The aim here is to identify, among 12 crystals that contain titanium, a crystal whose density equals 4.3 g/cm³ within 0.2 g/cm³. Candidates are calculated one after another with vdW-DF-C09 in SIESTA 5.4.2. Each candidate is listed below with its mean atomic mass, which does not need to be calculated.

| candidate | mean atomic mass (u) |
|---|---|
| ZrTiC2 (Pmmn) | 40.8 |
| Ti2Ni (antifluorite) | 51.5 |
| TiCo2Sn (Heusler) | 71.1 |
| ZrTiSe4 (P2/m) | 75.8 |
| Sc3TiAl2O9 (P4/mmm) | 25.4 |
| TiRh (CsCl type) | 75.4 |
| HfTiPb2O6 (Fm-3m) | 73.7 |
| TiAu (P4/nmm) | 122.4 |
| PbTiO3 (cubic perovskite) | 60.6 |
| BaTiO3 (R3m) | 46.6 |
| Ti2ReWS8 (P-6m2) | 60.2 |
| SrTiO3 (cubic perovskite) | 36.7 |

Previous results for crystals that contain titanium indicate that the density is mostly higher where the mean atomic mass is higher. This relation informs the selection.

For BaTiO3, the first candidate, the calculation yields 6.1 g/cm³.

To lower the result, the search moves to a lower mean atomic mass, selecting Sc3TiAl2O9 (25.4 u). The value obtained is 4.2 g/cm³.

With this value, the crystal meets the target of 4.3 g/cm³ and the search is complete after two runs.